The lattice parameter b of TaBrN (Cmmm) depends on the pressure. Using PBE in VASP, we search for the setting that brings it to 9.48 Å, within 0.02 Å. Only the settings 0, 4, 8 and 16 GPa can be used in the calculations.

We begin at 0 GPa and obtain 9.75 Å. Because the current value is too high and pressure usually shortens the lattice parameters, the setting is moved accordingly. The run at 4 GPa gives 9.59 Å. A straight line through the last two runs reaches the target at about 6.7 GPa. The nearest available setting is 8 GPa, which gives 9.47 Å. With this value the target of 9.48 Å is met within the tolerance, and the search is finished.